# Searching crystals with the rock-salt structure for a wanted longitudinal speed of sound

Question: which of 11 crystals with the rock-salt structure reaches a longitudinal speed of sound of 4.0 km/s, to within 0.3 km/s? Candidates are run one after another with SevenNet-0 in SevenNet 0.13.0. Here is the mean atomic mass of every candidate, known beforehand:

```
candidate,mean atomic mass (u)
TiC,29.94
PbSe,143.09
LaS,85.48
HfC,95.25
AlN,20.49
SmS,91.21
GeTe,100.11
ScAs,59.94
LiCl,21.20
RbCl,60.46
ZrGe,81.93
```

For crystals with the rock-salt structure, earlier results point to a rule: a higher mean atomic mass usually means a lower longitudinal speed of sound. That guides the choice of candidates.

The first candidate is AlN, with a longitudinal speed of sound of 10.8 km/s.

Too high. We move to a higher mean atomic mass and try GeTe (100.11 u), which gives 4.2 km/s.

This is the crystal the search was after, found after two runs.